The question is at which pressure the elastic constant C44 of HfB2 (P6/mmm) reaches 254.72 GPa, within 2.00 GPa. I answered it with PET-OMAD-S calculations in UPET. Calculations can only be done at 0, 2.5, 5 and 10 GPa.

A first calculation at 2.5 GPa returns 228.11 GPa. The value is below the target. With a single point the direction is unknown, so I tried 5 GPa next, which gives 236.16 GPa. From the last two runs, a linear estimate lands at about 10.8 GPa. At 10 GPa, the closest setting available, the result is 253.79 GPa. At 10 GPa the result is 253.79 GPa, so the target is met after three runs.

All runs mentioned so far are collected below in the order they were run.

```
pressure (GPa)  C44 (GPa)
2.5                228.11
5                  236.16
10                 253.79
```